## Tuning the strain along [001] under uniaxial stress to reach a chosen volume per atom in SnSiO4 (P2_1)

Take SnSiO4 (P2_1). We change its strain along [001] under uniaxial stress until the volume per atom is 18.881 Å³, within 0.010 Å³. The calculations are MACE-MPA-0, done in MACE. The catch is that runs exist for -1.5, -0.75, 0, +0.75 and +1.5 % and for nothing in between.

Start with 0 %. The value comes out at 18.752 Å³.

The value came out too low. What we know is that stretching a crystal usually gives it more volume. So +1.5 % is the sensible next step. It gives 18.880 Å³.

That is close enough to the target. The search took two runs.